Finding the pressure at which SnC (zinc blende) reaches a target minimum direct gap

We want the pressure at which SnC (zinc blende) has a minimum direct gap of 1.110 eV. A tolerance of 0.020 eV is allowed. The runs use PBE in ABINIT 10.8.3. The available settings are 0, 4, 8 and 12 GPa. No other values can be run.

The search begins at 0 GPa, where the value is 0.646 eV.

As the first run was made at an end of the range and fell short, there is just one direction left to explore. Trying 4 GPa gives 0.827 eV.

Draw a straight line through the last two points. It hits the target near 10.3 GPa. The next run is at 12 GPa and gives 1.118 eV.

Close enough. The search stops after three runs.